Tuning the ionisation energy of RbGeCl3 (P2_1/m) by thickness of a film with (100) faces

We search for the thickness of a film with (100) faces at which the ionisation energy of RbGeCl3 (P2_1/m) reaches 5.90 eV within 0.02 eV, computing each run with PBEsol in Quantum ESPRESSO 7.5. Runs are possible only at 5.5, 10.9, 16.4 and 21.9 Å, and the search therefore stays within this set.

The first run, at 16.4 Å, gives 5.84 eV. This is too low, and one run does not show which way to go, so we make a second run at 21.9 Å. It gives 5.81 eV. Wrong direction. The next run goes to 10.9 Å, on the opposite side, and returns 5.90 eV. This is close enough to the target of 5.90 eV, and the protocol ends after three runs.